We search 13 titanium-doped crystals that contain carbon for a substitution energy of 0.352 eV, within 0.060 eV, and calculate the substitution energy for one candidate at a time with PBE in VASP.

Earlier calculations give the distance to the site's neighbours of each candidate, as listed below.

| candidate | crystal structure | defect | mean distance to neighbours (Å) |
|---|---|---|---|
| YB2C2 | P4/mbm | Ti-doped, cell of 40 atoms | 2.651 |
| TaNb2C3 | P-3m1 | Ti-doped, cell of 24 atoms | 2.217 |
| Zr2HfCN2 | P3m1 | Ti-doped, cell of 24 atoms | 2.266 |
| HfC | rock salt | Ti-doped, cell of 32 atoms | 2.280 |
| ZrWC | P3m1 | Ti-doped, cell of 27 atoms | 2.181 |
| ZrHfC2 | R-3m | Ti-doped, cell of 28 atoms | 2.281 |
| Nb2C | CdI2 type | Ti-doped, cell of 27 atoms | 2.172 |
| HfNbCN | R3m | Ti-doped, cell of 28 atoms | 2.221 |
| Ta5NbC6 | P2/m | Ti-doped, cell of 24 atoms | 2.219 |
| TaNbCN | P3m1 | Ti-doped, cell of 36 atoms | 2.220 |
| TaVC2 | R-3m | Ti-doped, cell of 28 atoms | 2.177 |
| HfNbC2 | Pmmm | Ti-doped, +0.8% biaxial strain in the (100) plane, cell of 32 atoms | 2.248 |
| ZrHf2BC2 | P3m1 | Ti-doped, cell of 24 atoms | 2.312 |

For titanium-doped crystals that contain carbon, earlier results link a larger distance to the site's neighbours to a higher substitution energy in most cases, and this guides the choice. The search opens with Ti-doped HfNbCN, which gives -0.860 eV. To raise the result, we look for a crystal with a larger distance to the site's neighbours. Ti-doped ZrHf2BC2, at 2.312 Å, gives 0.355 eV. The search stops here, after two runs, because this crystal meets the target closely enough.